# Strain along [0001] under uniaxial stress as a route to a target transverse strain in Na2Ni3Pd3Ge4 (P6/mmm)

To find the strain along [0001] under uniaxial stress that brings the transverse strain of Na2Ni3Pd3Ge4 (P6/mmm) to 0.22 % within 0.05 %, runs with PET-OMat-S in UPET 0.3.1 are made at several settings. Runs could be performed at -1, -0.5, +0.5 and +1 % and at no other settings.

A first calculation at +1 % gives -0.44 %.

The value so far was too low. Since a crystal that is stretched in one direction usually shrinks across it, the next run moved to +0.5 %, which gave -0.22 %.

A straight line through the last two runs reaches the target at about -0.50 %. The nearest available setting is -0.5 %, which gives 0.23 %.

Since this is within the tolerance of the target value, the search was complete after three runs.

Below, each of the runs described in this section is listed in the order in which it was made.

| strain (%) | transverse strain (%) |
|---|---|
| 1 | -0.44 |
| 0.5 | -0.22 |
| -0.5 | 0.23 |